In this part I wanted to find out at which number of layers the band gap of SnS2 (CdI2 type) reaches 1.28 eV, within 0.01 eV. To answer this I ran calculations with LDA in GPAW. All structures were taken from an earlier relaxation with PBE+D3(BJ). Only 1, 2, 3 and 5 layers could be used as settings in my runs.

For a starting point I chose 2 layers. This gave 1.36 eV. With the value too high and only one point so far, I needed a second run to see the trend. At 3 layers I got 1.28 eV. The result is within the tolerance, which ended the search after two runs.